At which share of As replaced by Sb does FePtAs (P-62m) have a density of states near the Fermi level of 1.145 states/eV per atom, within 0.007 states/eV per atom? Calculations with PBEsol in GPAW provide the answer. Before these calculations, the structures were relaxed with a different method, PBE. The calculations can only be run at the following settings: 0, 33.3, 66.7 and 100 %.

At 66.7 %, the starting point, the result is 1.087 states/eV per atom. We are below the target, and with only one run the way forward is not clear. At 100 % the value is 1.145 states/eV per atom. This is within the tolerance of the target, so the search ends here.